### A search among crystals of space group R-3m for a given quasiparticle mass enhancement

The aim is to identify, among 12 crystals of space group R-3m, one with a quasiparticle mass enhancement of 3.26 within 0.08. The candidates are calculated one after the other with PBEsol+DMFT in w2dynamics. The geometries had been obtained in advance by relaxation with PBEsol. The DMFT results are for the paramagnetic state at 600 K. Values of the maximum lasting d-shell moment are available from earlier calculations for all candidates and are summarised in the following table.

| candidate | max. lasting moment of a d shell (μB) |
|---|---|
| Ni5Cu3 | 0.32 |
| NiAu | 0.44 |
| AgRu | 0.44 |
| VSiO2 | 0.69 |
| MnCo | 0.85 |
| Nb2AlN | 0.12 |
| Al2Co5 | 1.42 |
| CoCu3Pt4O8 | 0.67 |
| Nb3Co4Ag | 0.61 |
| Ni | 0.33 |
| Ti2AlN | 0.10 |
| Al2Mo5 | 0.13 |

The choice is guided by a trend seen in earlier results for crystals of space group R-3m: among them, a larger maximum lasting d-shell moment mostly goes with a larger quasiparticle mass enhancement.

A value of 1.11 results for Nb2AlN, the first candidate.

Since the value falls short of the target, a candidate with a larger maximum lasting d-shell moment is chosen, namely Al2Co5 (1.42 μB). The calculation yields 3.30.

Since this value lies within the tolerance, the crystal is identified as the one that was sought, two runs having been made in all.